Here we search 10 crystals that contain tin for a band gap of 0.69 eV, allowing 0.07 eV either way. Every calculation is an rSCAN run in VASP 6.6.1, made for one candidate before moving on. The crystal structures had been relaxed beforehand with PBEsol.

The known mean atomic masses of the candidates are these.

| candidate | mean atomic mass (u) |
|---|---|
| GeSnTeS (R3m) | 87.75 |
| Rh6Sn5B2 (P-62m) | 94.82 |
| GeSnO4 (I4_1md) | 42.56 |
| Ti2SnPb3O9 (P4mm) | 65.34 |
| InAgAu4Sn6 (P3m1) | 143.57 |
| SiSn (R3m) | 73.40 |
| CoCu2Sn (Heusler) | 76.18 |
| SnPb (P2/c) | 162.95 |
| ZrTiSn2O6 (P4/mmm) | 47.25 |
| In2CuSn2 (I4/mmm) | 106.12 |

Earlier results for crystals that contain tin show that those with a higher mean atomic mass mostly have a smaller band gap. We use this to guide the choice. The first candidate is Rh6Sn5B2, whose band gap comes out at 0.00 eV. Since the value is too low, we choose Ti2SnPb3O9, with a lower mean atomic mass of 65.34 u, and obtain 1.98 eV. A straight line through the last two results puts the target at a mean atomic mass of about 84.55 u. Of the candidates left, GeSnTeS (87.75 u) comes nearest, and it gives 0.27 eV. A linear estimate from the last two results points to a mean atomic mass of roughly 82.25 u. Among those not yet tried, CoCu2Sn lies nearest with 76.18 u, and we obtain 0.00 eV. Contrary to the rule of thumb, CoCu2Sn takes us further from the target. Clearly the mean atomic mass does not settle the matter alone, and we continue. To bring the value up, we move to SiSn, whose mean atomic mass of 73.40 u is lower. Its result is 0.68 eV. With this result we have found the crystal sought, and the search ends.